Dependence of the band gap of ScAlO3 (R3c) on strain along [0001] under uniaxial stress

At what strain along [0001] under uniaxial stress does the band gap of ScAlO3 (R3c) reach 5.133 eV within 0.010 eV? Runs with MS2 in VASP settle this. Before these calculations, the geometries were relaxed with PBEsol. Calculations are available only at -3.6, -2.4, -1.2 and 0 %, so the answer must be chosen from these settings.

Starting at 0 % gives 5.268 eV.

The opening run, at the outermost setting, returned a value that is too high. The remaining candidates all lie on one side of it, so -2.4 % follows, with a result of 5.139 eV. The target of 5.133 eV is thereby reached within the tolerance, after two runs in total.